ZrO2 (P4_2/nmc), band gap. Want 5.62 eV, within 0.01 eV. Will scan biaxial strain in the (001) plane. G0W0@PBE calculations in VASP 6.6.1. Crystal structures: relaxed with PBEsol first. The values here were calculated on those. The available settings are -1.5, -1, -0.5 and 0 %. Nothing in between can be run.

Run 1, at 0 %, gives 5.54 eV.

The value from the first run was too low. That run was already at an end of the available settings. So the search moves to the one side left. Next is -1 %, with 5.65 eV.

By a straight line through the last two points, the target lies at about -0.73 %. The run at -0.5 %, the closest setting available, gives 5.62 eV.

Close enough to 5.62 eV. Search done after three runs.